The task is to identify, from 9 crystals that contain aluminium, a crystal whose formation energy equals -0.487 eV/atom within 0.060 eV/atom. I proceed candidate by candidate, calculating the formation energy with r2SCAN in VASP.

I begin with the mean nearest-neighbour distance of the candidates, known from earlier calculations and given in the table below.

| candidate | structure | mean nearest-neighbour distance (Å) |
|---|---|---|
| AlRuBi2O6 | R-3m | 1.9991 |
| AlGaBN3 | P3m1 | 1.7334 |
| AlGa2As2P | Pm | 2.4016 |
| Al2Pd3 | I4/mmm | 2.5600 |
| Sc4AlN5 | I4/m | 2.1618 |
| Al5As4P | Cm | 2.4237 |
| LaYAl2O6 | P-3m1 | 1.9436 |
| AlAuHg2S4 | I-42m | 2.3741 |
| Al2Ru | Pnma | 2.5600 |

My choice is guided by earlier results for crystals that contain aluminium, in which those with a larger mean nearest-neighbour distance mostly also show a higher formation energy.

I began with AlRuBi2O6, for which the formation energy comes out as -1.610 eV/atom. The result is below the target. Moving to a larger mean nearest-neighbour distance, I took AlAuHg2S4, at 2.3741 Å, which gives -0.457 eV/atom. This crystal is the one sought, and two runs were enough to find it.